## Finding the pressure that gives SiCO4 (Cmmm) the wanted volume per atom

For SiCO4 (Cmmm), I'm looking for the pressure that gives a volume per atom of 7.2 Å³ ± 0.1 Å³, using PBE+D3(BJ) in Quantum ESPRESSO 7.5. The runs are limited to the following settings: 0, 2, 4 and 8 GPa.

Starting point 0 GPa, result 7.9 Å³.

The value so far is too high. Since pressure lowers the volume per atom, the next run goes to 4 GPa, which gives 7.4 Å³.

Good direction, too small a step. At 8 GPa the result is 7.2 Å³.

That is within the tolerance, so the search stops here.